**Setting the volume per atom of MgSe (zinc blende) by varying the share of Mg replaced by Be**

The aim of this part is to find the share of Mg replaced by Be at which the volume per atom of MgSe (zinc blende) reaches 21.4 Å³, to within 0.5 Å³, using SOGGA calculations in VASP. Only the settings 0, 25, 50, 75 and 100 % were available for the runs.

At 75 %, the first calculation gives 18.9 Å³. The result is below the target, but with only one run it is not clear in which direction to change the setting, so I ran a second calculation at 25 %, giving 23.4 Å³. A linear estimate from the last two runs puts the target near 47 %, so I chose the nearest available setting, 50 %, where the result is 21.1 Å³. This meets the target of 21.4 Å³ within the tolerance, which brought the search to an end.

The table below lists all of the runs described above, in the order in which they were carried out.

| share replaced (%) | volume per atom (Å³) |
|---|---|
| 75 | 18.9 |
| 25 | 23.4 |
| 50 | 21.1 |